At which pressure does the lattice parameter a of ReB2 (P6_3/mmc) reach 2.8941 Å, within 0.0010 Å? Calculations with SevenNet-l3i5 in SevenNet answer this. We can run at 0, 1.5, 3 and 6 GPa. No other settings are possible.

First run: at 0 GPa, the value is 2.9156 Å. The current value is too high. The next setting follows from physics, because pressure usually shortens the lattice parameters. We choose 3 GPa. It yields 2.9048 Å. Drawing a straight line through the last two results gives about 6.0 GPa. The nearest setting we can use is 6 GPa. There the value is 2.8945 Å. The tolerance is met, so the search ends. It took three runs in total.